For 11 films that contain titanium I look for an electron affinity of 6.60 eV, allowing 0.10 eV. The electron affinity is calculated in the unnamed code with r2SCAN, one candidate after another.

From earlier calculations, the candidates have the band gaps shown here.

```
candidate          crystal structure                     film  band gap (eV)
TiGeO4(010)                     Cmmm                    9.6 Å           1.19
Sr2TiO4(100)                  I4/mmm                    7.7 Å           2.71
TiPdSi2(010)                  Pmc2_1                    4.8 Å           0.26
Zr5Ti5Se2O18(100)                  –  10 Å, Se at the surface           2.47
LiLaTiO4(100)                 P4/nmm                    3.8 Å           4.01
TiAlBi2O6(11-20)                 R-3                   11.1 Å           1.55
Sr2ZrTiO6(100)                  I4/m                   11.4 Å           3.42
SrZrTiPbO6(100)                  I-4                    5.7 Å           3.69
K2TiF6(10-10)                  P-3m1                   19.8 Å           5.43
ZrTiO4(110)                     C2/m                    7.4 Å           3.72
SrCaTi2O6(100)                 I-42m                    8.2 Å           2.85
```

For films that contain titanium, earlier results show that a smaller electron affinity mostly comes with a larger band gap. This guides my choice among the candidates.

Zr5Ti5Se2O18(100) comes first and gives 4.75 eV. The value falls short of the target. Next comes TiGeO4(010), with a smaller band gap of 1.19 eV, and it gives 6.58 eV. So this is the crystal the search was meant to find.